The search concerns which of 13 films that contain arsenic has an ionisation energy of 4.58 eV to within 0.04 eV. Candidates are evaluated one by one using PBEsol in VASP.

For each candidate, the band gap obtained in earlier calculations is summarised in the table below.

<table>
<tr><th>candidate</th><th>crystal structure</th><th>film</th><th>band gap (eV)</th></tr>
<tr><td>Al2B3As5(11-20)</td><td>R3m</td><td>3.6 Å</td><td>1.5</td></tr>
<tr><td>AlInAsP(010)</td><td>Pm</td><td>14.3 Å</td><td>0.8</td></tr>
<tr><td>GaIn2As3(010)</td><td>Cc</td><td>12.6 Å</td><td>0.7</td></tr>
<tr><td>Al3AsN2(11-20)</td><td>P3m1</td><td>6.5 Å</td><td>0.5</td></tr>
<tr><td>AlGaAsN(11-20)</td><td>R3m</td><td>3.5 Å</td><td>2.2</td></tr>
<tr><td>Ga3AsN2(100)</td><td>Imm2</td><td>3.4 Å</td><td>2.3</td></tr>
<tr><td>In3As2P(100)</td><td>I-4m2</td><td>4.3 Å</td><td>1.5</td></tr>
<tr><td>Al5AsP4(100)</td><td>I-4</td><td>4.4 Å</td><td>0.2</td></tr>
<tr><td>Ga5Sb2As3(110)</td><td>–</td><td>10 Å, Sb at the surface</td><td>0.3</td></tr>
<tr><td>AlGa2As3(010)</td><td>Cm</td><td>6.0 Å</td><td>0.2</td></tr>
<tr><td>ZnGeAs2(11-20)</td><td>R3m</td><td>4.0 Å</td><td>1.0</td></tr>
<tr><td>Ga2AsN(11-20)</td><td>P3m1</td><td>9.0 Å</td><td>0.2</td></tr>
<tr><td>Al2Ga4Sb3As3(11-20)</td><td>–</td><td>8 Å, Sb at the surface</td><td>0.4</td></tr>
</table>

Candidates are selected on the basis that, for films that contain arsenic, earlier results mostly link a larger band gap with a higher ionisation energy.

1. The first candidate, Al2Ga4Sb3As3(11-20), yields an ionisation energy of 4.52 eV.
2. A larger band gap is sought next because the value is too low, and Al3AsN2(11-20), with a band gap of 0.5 eV, gives 4.56 eV.

This result is within the tolerance, so this crystal was identified as the one sought.